At which share of Cd replaced by Zn does the lattice parameter a of MgCdTe2 (R3m) come to 4.476 Å, within 0.009 Å? Calculations with PET-OMat-S in UPET 0.3.1 answer this. Runs are possible at 0, 25, 50, 75 and 100 % and at no other setting.

The search begins at 0 %. The result is 4.652 Å. The starting setting sat at the edge of what is available, and the value it produced is too high. That leaves only settings on one side. Running 50 % next gives 4.566 Å. Going the same way, further than before, the run at 75 % gives 4.526 Å. The result moved toward the target but did not reach it. Continuing in the same direction, the run at 100 % gives 4.480 Å. With this result inside the tolerance, the search for 4.476 Å is complete after four runs.